## Tuning the density of W3MoSe2S6 (Imm2) through the biaxial strain in the (010) plane

I wanted to find the biaxial strain in the (010) plane at which W3MoSe2S6 (Imm2) has a density of 7.56 g/cm³ (tolerance 0.03 g/cm³), so I ran UPET with PET-MAD-S 1.6+D3(BJ) at several settings. I can't choose the setting freely. The runs can be done at -2, -1, 0, +1 and +2 % and at no other values.

My first run, at 0 %, gave 7.41 g/cm³. The last result was too low, and since stretching a crystal usually lowers its density, -2 % was the sensible next setting. That run gave 7.67 g/cm³. From a linear estimate based on the last two results, the target should lie near -1.2 %. I ran the closest available setting, -1 %, and got 7.55 g/cm³. That falls within the tolerance, so I did not need further runs. It took three runs in all.